Using SIESTA with PBE, we determined which biaxial strain in the (110) plane brings the volume per atom of Ca2OsH6 (Fm-3m) to 10.625 Å³, allowing a deviation of 0.020 Å³. Runs are available at -1, 0, +1 and +2 % and at no other settings.

The first run, at +2 %, gives 10.948 Å³.

The value obtained so far is too high. Since stretching a crystal usually gives it more volume, the next run was made at +1 %, which gives 10.789 Å³.

A straight line through the last two runs reaches the target at about 0.0 %. The nearest available setting is 0 %, which gives 10.633 Å³.

With the target of 10.625 Å³ now matched within the tolerance, the search ends after three runs.